# Fermi velocity of Ni3Pt (R-3m) as a function of biaxial strain in the (0001) plane

Calculations with PBEsol in Quantum ESPRESSO 7.5 were used to find the biaxial strain in the (0001) plane that brings the Fermi velocity of Ni3Pt (R-3m) to 2.78 ×10⁵ m/s within 0.01 ×10⁵ m/s. Within this data set, the setting takes the values -2.25, -1.5, -0.75 and 0 % only.

A first run was made at -0.75 %. It gives 2.75 ×10⁵ m/s. Since the result falls short of the target and one run does not indicate the direction, a second calculation was made at -1.5 %. It yields 2.78 ×10⁵ m/s. The result agrees with the target of 2.78 ×10⁵ m/s within the tolerance, so no further runs were made.